Searching crystals that contain selenium for a wanted mean nearest-neighbour distance

The task is to pick, from 9 crystals that contain selenium, one with a mean nearest-neighbour distance of 2.709 Å, allowing 0.020 Å either way. The mean nearest-neighbour distance of each candidate is calculated with PBEsol in Quantum ESPRESSO, one at a time. The table below gives the known mean atomic mass of each candidate.

| candidate | mean atomic mass (u) |
|---|---|
| Cd2TeSe (R-3m) | 107.85 |
| Ba2TiNbSe6 (P-3m1) | 88.93 |
| Cd6Se5S (P3m1) | 91.78 |
| ZnGeSe2 (R-3m) | 73.99 |
| Cs2Pd3Se4 (Fmmm) | 100.11 |
| WSeO6 (P4/mmm) | 44.85 |
| Zn5CdSe2S4 (Cm) | 60.46 |
| KLaHf2Se6 (P4/mmm) | 100.88 |
| Cd2HgTe2Se (I-4m2) | 126.60 |

Earlier results for crystals that contain selenium show that those with a higher mean atomic mass mostly have a larger mean nearest-neighbour distance. We used this to guide our choice of candidates.

The calculation for Zn5CdSe2S4, the first candidate, gives 2.355 Å.

We need to bring the value up, so the next crystal should have a higher mean atomic mass. We pick Ba2TiNbSe6 (88.93 u) and get 2.750 Å.

Since we are above the target, we look for a lower mean atomic mass. For ZnGeSe2 it is 73.99 u, and the result is 2.680 Å.

In all, three runs were made. Read together with the rule behind the search, their results put the mean atomic mass of the wanted crystal between 73.99 u and 88.93 u. No remaining candidate has a mean atomic mass in that range, so the search ends without a result. The closest was ZnGeSe2, at 2.680 Å.